**Finding a crystal with a given effective hole mass among crystals of space group Cm**

Among 11 crystals of space group Cm, we looked for one with an effective hole mass of 0.58 mₑ, allowing 0.05 mₑ, and evaluated the candidates one by one with PBEsol in VASP 6.6.1. Earlier calculations provide the band gap for the candidates, as summarised in the table.

| candidate | band gap (eV) |
|---|---|
| Ca4IBr7 | 3.9 |
| ZnCd4Te5 | 0.7 |
| Y4Sc2GaInN8 | 0.7 |
| Al5GaAs6 | 1.3 |
| Zn3HgTe4 | 0.6 |
| B2SbAs | 0.6 |
| Al5In3Sb8 | 0.7 |
| GaInB2N4 | 1.9 |
| Al6SbAs5 | 1.0 |
| YScIn2N4 | 1.2 |
| LaSb3O8 | 1.5 |

The choice is guided by earlier results for crystals of space group Cm, in which a larger band gap mostly came with a larger effective hole mass.

Starting with Al6SbAs5, we obtain 0.27 mₑ. As this falls short of the target, we moved to LaSb3O8, a crystal with a larger band gap (1.5 eV), which gives 2.14 mₑ. Joining the last two results by a straight line suggests a band gap of roughly 1.1 eV. The closest remaining candidate is YScIn2N4, at 1.2 eV, which yields 0.56 mₑ. With this the target of 0.58 mₑ is met within the tolerance, and this crystal is the answer.